Calculations with PBE in Quantum ESPRESSO 7.5 were used to determine the thickness of a film with (10-10) faces for which HgS (wurtzite) reaches a minimum direct gap of 0.451 eV, within 0.030 eV. Calculations are available only at 3.7, 7.4, 11 and 14.7 Å, so the answer is limited to these settings.

At 3.7 Å, the starting point, the result is 0.883 eV. With the first run at an extreme setting giving too high a value, there was only one way to go, and 7.4 Å was run next, giving 0.659 eV. The change was in the right direction but too small, and the next run, at 14.7 Å, goes further. It gives 0.287 eV. Since the results at 7.4 Å and 14.7 Å bracket the target, the next run was at 11 Å, in between. It gives 0.444 eV. This lies within the tolerance around the target of 0.451 eV, so the search ends after four runs.